Among 10 crystals that contain tellurium, we look for a volume per atom of 31.69 Å³, within 0.30 Å³. Calculations with PBE+D3 in SIESTA handle one candidate at a time. We already know the mean atomic mass of all candidates. Here it is:

```
candidate             mean atomic mass (u)
MgCd2Te3 (I-4m2)                     105.3
Hg4Te3Se (P-43m)                     158.0
HgZnTe2 (P3m1)                       130.3
InTe (P6_3/mmc)                      121.2
In3Sb3Te5SeS3 (Cm)                   101.5
Cd2TeSe (C2)                         107.8
Cd2HgTe3 (P3m1)                      134.7
InAgTeS (I2_12_12_1)                  95.6
Zn3CdTe2S2 (Cmm2)                     78.5
BiSbTe2Se (P2_1/m)                   133.0
```

Past calculations on crystals that contain tellurium point to a trend. A higher mean atomic mass mostly comes with a larger volume per atom. This guides the choice of candidates.

Starting with In3Sb3Te5SeS3, we get 28.66 Å³. The result falls short. We turn to a crystal with a higher mean atomic mass: InTe, at 121.2 u. Its result is 37.20 Å³. By a linear estimate, the target sits at a mean atomic mass of about 108.5 u. The best match left is Cd2TeSe, whose mean atomic mass is 107.8 u. The calculation gives 31.74 Å³. The result falls within the tolerance. This is the crystal the search set out to find.